Selecting among crystals of two elements by band gap

Among 11 crystals of two elements, we searched for one with a band gap of 2.08 eV, within 0.20 eV, calculating the band gap with revPBE+D3(BJ) in Quantum ESPRESSO for one candidate at a time. Prior to these calculations, the structures were relaxed with PBE. The following table contains the mean atomic mass of all candidates, which was known in advance.

```
candidate           mean atomic mass (u)
Cs2Se (P6_3/mmc)                     115
CuAu (P4/mmm)                        130
CdF2 (fluorite)                       50
InSb (zinc blende)                   118
Al2O3 (R-3c)                          20
AlP (wurtzite)                        29
Lu2O3 (R-3c)                          80
AlAs (wurtzite)                       51
In2O3 (R-3c)                          56
InP (zinc blende)                     73
CdSb4 (P2_1/c)                       120
```

Among crystals of two elements, a higher mean atomic mass had mostly gone with a smaller band gap in earlier results, and this was used to select the next candidate.

For Al2O3, calculated first, the band gap came out as 5.96 eV.

The value lay above the target, and the search moved to a higher mean atomic mass. The candidate Cs2Se, with a mean atomic mass of 115 u, gave 2.00 eV.

The search among crystals ended here, as this candidate matched the target within the tolerance.